We want to find the strain along [0001] under uniaxial stress that brings the minimum direct gap of Zn3CdS4 (P3m1) to 1.58 eV, with a tolerance of 0.01 eV, using RPBE calculations in GPAW. Before these calculations, the structures were relaxed with PBE, a different method. In this exercise the calculations can be carried out only at the settings 0, +0.8, +1.6 and +2.4 %, so the answer must be chosen from among these values.

We begin at 0 % and obtain 1.68 eV. The value from the first run, made at an extreme setting, is too high. Because no setting lies further out on that side, the search must turn toward the others, and the next run, with +0.8 %, gives 1.63 eV. The straight line through the two latest runs meets the target at about +1.60 %. Taking the nearest available setting, +1.6 %, we find 1.58 eV. The result is within the tolerance of the target, so we stop here, having made three runs.